# Finding the thickness of a film with (010) faces that gives WMoSi4 (Cmmm) a chosen density of states near the Fermi level

At which thickness of a film with (010) faces does WMoSi4 (Cmmm) reach a density of states near the Fermi level of 1.19 states/eV per atom, within 0.04 states/eV per atom? We determine this by PBEsol calculations with VASP. Keep in mind that calculations are possible at 3.9, 7.8, 11.7 and 15.7 Å and at no other settings.

The starting point is 7.8 Å, with a result of 0.50 states/eV per atom.
That is too low. With one run we cannot tell which way to go, so a second run is made at 11.7 Å. It gives 0.44 states/eV per atom.
That moved away from the target, so the next run is at 3.9 Å, on the other side. Result: 1.18 states/eV per atom.
Since this value is within the tolerance, we stop here, after three runs.